# Target maximum atomic spin moment in crystals that contain mercury: candidate search

The question is which of 13 crystals that contain mercury reaches a maximum atomic spin moment of 2.6 μB within 0.3 μB. Calculations with PBE+U in VASP address one candidate at a time.

Volume per atom from earlier calculations, by candidate:

\begin{tabular}{lr}
\hline
candidate & volume per atom (Å³) \\
\hline
NiHgC2O6 (R-3) & 11.00 \\
Fe2HgF6 (P4\_2/mnm) & 14.25 \\
VTl5HgO6 (P-31c) & 17.99 \\
V3FeHgO10 (C2/m) & 14.06 \\
Eu2Zn3Hg6 (R-3c) & 24.30 \\
RbCoHg3F9 (P-6c2) & 19.92 \\
NiHg3O4 (P6\_3mc) & 16.53 \\
Ni2HgO4 (spinel) & 11.85 \\
LiNiHgF6 (P-31c) & 12.81 \\
GdHg3Rh3Ge4 (P-6m2) & 18.88 \\
V2HgPt2O8 (Fddd) & 14.50 \\
Gd6Hg4PdRh12 (Im-3m) & 19.70 \\
Cs6Gd4TlHg12 (Immm) & 36.24 \\
\hline
\end{tabular}

Among crystals that contain mercury, a larger volume per atom mostly goes with a larger maximum atomic spin moment, according to earlier results. The search uses this.

Starting with V2HgPt2O8, the calculation gives 0.0 μB. That is too low. Next comes a crystal with a larger volume per atom: RbCoHg3F9, at 19.92 Å³. It gives 2.8 μB. This crystal satisfies the search for 2.6 μB. Total: two runs.